## Worked example: which of the crystals that contain yttrium has the wanted volume per atom

Our target is a volume per atom of 12.9 Å³, with a tolerance of 0.3 Å³. The candidates are 15 crystals that contain yttrium. We compute their volumes per atom one by one with PBE in VASP.

Each candidate's mean atomic mass is given below. These values are known before the search begins.

| candidate | mean atomic mass (u) |
|---|---|
| Y3NiB4 (Immm) | 46.1 |
| YMn3Si2 (P6/mmm) | 51.6 |
| YAl4InN6 (Cm) | 33.0 |
| Y2HfGeO7 (Cm) | 49.2 |
| KYZn6P5 (I4mm) | 51.9 |
| YAlInN3 (Cm) | 45.5 |
| YMnGe (Pnma) | 72.2 |
| Y2ScInN4 (I-4m2) | 49.2 |
| YMnAl3 (Pnma) | 45.0 |
| YFeGe3 (Cmmm) | 72.5 |
| YAl2Ga4InN8 (Cm) | 40.5 |
| KYTi2O6 (P4/mmm) | 32.0 |
| YScFe2O6 (P-3m1) | 34.2 |
| YAlGaN3 (P2_1) | 37.9 |
| GdYSb2 (R-3m) | 122.4 |

We can use a trend found in earlier results for crystals that contain yttrium. In these crystals, the volume per atom is mostly larger where the mean atomic mass is higher. That guides our choice.

We start with Y2HfGeO7. The calculation gives 15.4 Å³. The result exceeds the target. The next candidate should have a lower mean atomic mass. We take YAlGaN3, whose mean atomic mass is 37.9 u, and obtain 13.1 Å³. This is within the tolerance. So this crystal is the one we were looking for.